Objective: identify which of 12 crystals of space group Pmm2 that contain oxygen has a formation energy of −1.3376 eV/atom, within 0.0500 eV/atom. The formation energy is calculated with LDA in CP2K 2026.2, one candidate at a time. Known volumes per atom of the candidates, from earlier calculations, are as follows.

| candidate | volume per atom (Å³) |
|---|---|
| Cr2SeI2O | 22.488 |
| VInPb2O6 | 13.990 |
| ZrTiPb2O6 | 13.171 |
| CdGeI2O2 | 21.177 |
| In2BrClO2 | 19.685 |
| Sn3PbO4 | 17.221 |
| Cr4S3I4O | 22.937 |
| CdGeBr2O2 | 18.089 |
| Cr4S3Br4O | 19.993 |
| TiSnPb2O6 | 12.732 |
| ZnCd2SnO4 | 15.039 |
| ZnSn3O4 | 16.650 |

Among crystals of space group Pmm2 that contain oxygen, volume per atom and formation energy mostly rise together in earlier results: a larger volume per atom goes with a higher formation energy. The search uses this.

The search starts with TiSnPb2O6, which gives −2.0571 eV/atom. Since the value falls short of the target, CdGeBr2O2 is chosen next for its larger volume per atom of 18.089 Å³. Result: −1.2075 eV/atom. A straight line through the last two results places the target at a volume per atom of about 17.269 Å³. Of the remaining candidates, Sn3PbO4 is nearest, at 17.221 Å³, and gives −1.3599 eV/atom. This crystal meets the target of −1.3376 eV/atom within tolerance. The search ends after three runs.